## Search over pressure for a target volume per atom in Zr3HfO8 (R-3m)

The pressure is sought at which Zr3HfO8 (R-3m) has a volume per atom of 11.02 Å³ (tolerance 0.02 Å³). Runs are done with MACE-MPA-0+D3(BJ) in MACE. No settings other than 0, 2.5, 5 and 7.5 GPa can be run.

A first run at 0 GPa gives a value of 11.12 Å³. Status: the value is too high. It is known that pressure lowers the volume per atom. Setting 5 GPa lies on the side this indicates, and its result is 10.91 Å³. A straight line through the two latest points meets the target near 2.4 GPa, so 2.5 GPa is chosen. Result: 11.01 Å³. This agrees with the target within tolerance, which ends the search.